We searched among 14 crystals that contain nitrogen for one with a density of 4.581 g/cm³, within 0.400 g/cm³, calculating the density with PET-MAD-S 1.6 in UPET 0.3.1 for one candidate at a time. The table below gives the known mean atomic mass for every candidate.

| candidate | structure | mean atomic mass (u) |
|---|---|---|
| NbN | P-62m | 53 |
| Ta2CN | Imm2 | 97 |
| Sc3InN4 | R-3m | 38 |
| TiNb2N3 | C2/c | 46 |
| TiWCN | R3m | 64 |
| Ta3CN2 | Imm2 | 97 |
| Ga3As2N | Cmc2_1 | 62 |
| Ta2Nb2N5 | Cm | 69 |
| Ga4N3F3 | C2 | 38 |
| ZrHfVN3 | P3m1 | 60 |
| AlIn3P2N2 | Cm | 58 |
| Y2Sc2Al3N7 | R-3m | 32 |
| Ga2InB3P3N3 | P31m | 35 |
| YGa5N6 | P3m1 | 43 |

Among crystals that contain nitrogen, earlier results indicate that a higher mean atomic mass is mostly accompanied by a higher density. This relation was used to select the next candidate. For the first candidate, ZrHfVN3, we obtain a density of 9.258 g/cm³. The value exceeds the target, and we therefore selected Y2Sc2Al3N7, whose mean atomic mass of 32 u is lower. Its calculation gives 4.859 g/cm³. Y2Sc2Al3N7 meets the target with 4.859 g/cm³, after two runs in total.